I wanted to find which of 13 crystals that contain cadmium has a band gap of 1.57 eV, within 0.10 eV, calculating the band gap for one candidate at a time with GLLB-SC in GPAW. All structures used here had first been relaxed with PBE. Known mean atomic mass of the candidates:

```
candidate           mean atomic mass (u)
ZnBeCdS3 (P3m1)                    47.16
Cd6Se5S (P3m1)                     91.78
In2CdSe4 (I-4)                     93.99
MgCd2Se3 (P6_3mc)                  81.01
Cd2SeS (Ima2)                      83.96
ZnCd2HgTe4 (I-4)                  125.15
Zn2CdS3 (R3)                       56.56
MgZnCd2Te3Se (Pm)                  97.03
ZnCdHgTe3 (Imm2)                  126.86
ZnCdSe2 (R3m)                      83.93
MgCd3Te2Se2 (P3m1)                 96.83
Cd2PbSe2S (Imm2)                  103.67
Sr3CdF8 (Pm-3m)                    43.94
```

Among crystals that contain cadmium, earlier results indicate that a higher mean atomic mass usually comes with a smaller band gap. This tells me which candidate to try.

1. I started with Cd6Se5S and obtained 1.42 eV.
2. Since the value falls short of the target, I took Cd2SeS, whose mean atomic mass is lower at 83.96 u. The result was 1.62 eV.

This crystal is the one I was looking for.